## Determination of the strain along a shortest lattice vector under uniaxial stress that yields a target mean nearest-neighbour distance in SnO (single layer)

The question addressed here is at which strain along a shortest lattice vector under uniaxial stress the mean nearest-neighbour distance of SnO (single layer) reaches 2.222 Å, within 0.001 Å. It is answered by PBEsol calculations in VASP. Only the settings 0, +1, +2 and +4 % are accessible to the calculations.

A first calculation at 0 % gives 2.228 Å.

The search began at an extreme of the available settings. The value obtained there was too high, which leaves only settings on one side. Of these, +1 % is taken next and gives 2.222 Å.

With this result inside the tolerance, the search ends.